Target: a volume per atom of 11.15 Å³ for MoSiC2 (P3m1), tolerance 0.03 Å³. Variable: pressure. Calculations: r2SCAN in the unnamed plane-wave code. Calculations can be carried out for 0, 4, 8, 12 and 16 GPa only, and at no other setting.

At 0 GPa, the first result is 11.54 Å³. Status: too high. Because pressure lowers the volume per atom, the search moves to 4 GPa, which yields 11.35 Å³. From a straight line through the two latest results, the target falls at roughly 8.2 GPa. The closest available setting is 8 GPa. It yields 11.17 Å³. The result meets the target of 11.15 Å³ within tolerance. The search ends after three runs.